The density of Cd3Br4F2 (I4/mmm) should come to 4.599 g/cm³, within 0.030 g/cm³. The question is which pressure achieves this. Runs with PBE in CP2K are used to find out. Settings are fixed in advance. They are 0, 1.5, 3 and 4.5 GPa, and runs are possible at these only.

A first calculation at 0 GPa gives 4.053 g/cm³. The value so far is too low. It is known that pressure raises the density. The next setting is therefore 1.5 GPa. It gives 4.268 g/cm³.

The last two runs define a straight line. It meets the target near 3.8 GPa. The run is made at 4.5 GPa, the nearest setting, and gives 4.606 g/cm³. This lies within the tolerance. The search took three runs.